**A search of crystals of space group Pmm2 that contain phosphorus for a given transverse speed of sound**

Among 9 crystals of space group Pmm2 that contain phosphorus, one with a transverse speed of sound of 3.147 km/s, within 0.060 km/s, is sought. Calculations use GFN1-xTB in tblite 0.8.0, one candidate per run.

The candidates, with their known mean atomic mass:

```
candidate,mean atomic mass (u)
Al4SbAsP2,45.8
AlGa5As4P2,61.4
In3As2P,87.5
Al5GaAs3P3,43.5
Al4GaInAs4P2,54.5
In2AsP,83.9
In4As3P,89.4
Al3Ga3AsP5,43.3
B4PN3,14.5
```

In earlier results for crystals of space group Pmm2 that contain phosphorus, the mean atomic mass and the transverse speed of sound mostly move in opposite directions. A candidate with a higher mean atomic mass is therefore expected to have a lower transverse speed of sound. Al3Ga3AsP5 is calculated first and gives 3.218 km/s. The value is too high. Al5GaAs3P3, whose mean atomic mass is higher at 43.5 u, gives 3.164 km/s. That meets the target within the tolerance. This crystal is the one sought, and the search ends here.